The question was at which biaxial strain in the (100) plane the effective electron mass of Ca2WTeO8 (I-4) reached 1.08 mₑ, within 0.01 mₑ. It was answered with PBEsol calculations in VASP. Runs were available for -3, -2, -1 and 0 %, and only for these.

Starting at 0 %, the calculation returned 1.13 mₑ. The value from the first run was too high. That run had used an extreme setting, so all remaining settings lay on one side of it, and −2 % came next, giving 1.06 mₑ. Taking a straight line through the previous two runs, the target lay at about −1.4 %. −1 % was the nearest setting available and gave 1.12 mₑ. Neither −2 % nor −1 % gave a result within the tolerance, although the target of 1.08 mₑ lay between their results and no available setting lay between them. The closest result was 1.06 mₑ, for −2 %. A straight line between the two results reached the target at about −1.7 %.